## Determination of the share of Si replaced by Na at which SiO2 (rutile) attains a given distance to the site's neighbours

The distance to the site's neighbours of SiO2 (rutile) is to be brought to 2.048 Å, with a tolerance of 0.004 Å, by varying the share of Si replaced by Na. All values are obtained from CHGNet 0.3.0 calculations in the chgnet package. The settings at which a calculation may be performed are restricted to 0, 6.25, 12.5 and 25 %.

A first run is made at 12.5 %, and a value of 2.058 Å is obtained. A value above the target is obtained, and a second point is needed to see the trend. At 6.25 %, the result is 2.049 Å. Since this lies within the tolerance, no further run is needed.